Target: a minimum direct gap of 4.4 eV, within 0.1 eV, among 13 crystals that contain sulfur. Candidates were calculated one by one with PBE0@PBE in GPAW. The crystal structures had been relaxed beforehand with PBEsol.

Each candidate's mean atomic mass, already known, is given below.

| candidate | structure | mean atomic mass (u) |
|---|---|---|
| Zn2SeS | P6_3mc | 60.4 |
| Ge3TeSeS | P3m1 | 76.1 |
| ZrHfSO3 | Pmm2 | 58.3 |
| ZnCd2S3 | P3m1 | 64.4 |
| In2S3 | P6_1 | 65.2 |
| NaHS | Pbcm | 18.7 |
| LuAgS2 | R-3m | 86.7 |
| MgZn3S4 | Pm | 43.6 |
| ZnHgPbS3 | P3m1 | 94.9 |
| ZnCdHgS3 | P3m1 | 79.1 |
| Zn3TeSeS | P3m1 | 72.5 |
| Zn4Se3S | Pm | 66.3 |
| Mg2Cd4Te3S3 | P3m1 | 81.4 |

For crystals that contain sulfur, earlier results show that a higher mean atomic mass mostly goes with a smaller minimum direct gap. The choice of candidate follows this. First up is Mg2Cd4Te3S3: its minimum direct gap comes out at 1.8 eV. The result is below the target, so we moved to MgZn3S4, whose mean atomic mass is lower at 43.6 u. It gives 4.3 eV. That identifies the crystal sought, and no further candidates are needed.